The question is which of 8 crystals of space group Amm2 that contain phosphorus has a transverse speed of sound of 3.5 km/s, to within 0.1 km/s. We answer it with PET-MAD-S 1.6 calculations in UPET, one candidate at a time.

Earlier calculations report the mean nearest-neighbour distance of all candidates, and the table below summarises these values.

```
candidate,mean nearest-neighbour distance (Å)
AlIn3Sb2P2,2.57
Al3In3Sb2AsP3,2.51
K8SbP5,2.93
AlB3Sb2P2,2.13
ZrPN3,1.74
AlInB2P4,2.14
Ga4As3P,2.41
AlB3SbP3,2.08
```

Earlier results for crystals of space group Amm2 that contain phosphorus show that those with a larger mean nearest-neighbour distance mostly have a lower transverse speed of sound, and this trend guides the choice among the candidates. A first calculation for AlIn3Sb2P2 gives 2.3 km/s. Since the result is too low, the next candidate has a smaller mean nearest-neighbour distance. For AlB3SbP3 (2.08 Å), we obtain 4.5 km/s. A linear estimate from the last two points suggests a mean nearest-neighbour distance near 2.30 Å. The closest remaining candidate is Ga4As3P, at 2.41 Å, giving 2.9 km/s. Being below the target, this points to a crystal with a smaller mean nearest-neighbour distance, and AlInB2P4, at 2.14 Å, yields 4.3 km/s. Search terminated without result. From the results so far and the search rule, the sought crystal should have a mean nearest-neighbour distance between 2.14 Å and 2.41 Å. None of the untried candidates falls in this interval. Closest value obtained: 2.9 km/s, for Ga4As3P.